To find where the volume per atom of HfCo2Si2 (I4/mmm) comes to 13.702 Å³, within 0.060 Å³, we vary the share of Si replaced by Ge and calculate each setting with SevenNet-l3i5 in SevenNet. Each candidate setting must come from this list: 0, 25, 50, 75 and 100 %.

We start at 0 % and obtain 13.389 Å³.

The search starts at an extreme setting, and the value there is too low. That leaves only one direction to go. Setting 25 % comes next and yields 13.662 Å³. That meets the target of 13.702 Å³ within the tolerance, so no further runs are needed.